Which strain along [0001] under uniaxial stress gives GaAlP2 (P3m1) a mean nearest-neighbour distance of 2.3842 Å, to within 0.0007 Å? MACE-MPA-0 runs in MACE settle this. Only the settings -1.5, 0, +1.5 and +3 % are available for runs.

A first run at -1.5 % yields 2.3774 Å.

The result so far is too low. As stretching a crystal usually moves its atoms apart, the search moves to 0 %, which yields 2.3845 Å. This lies within the tolerance of the target, so no further run is needed. Total: two runs.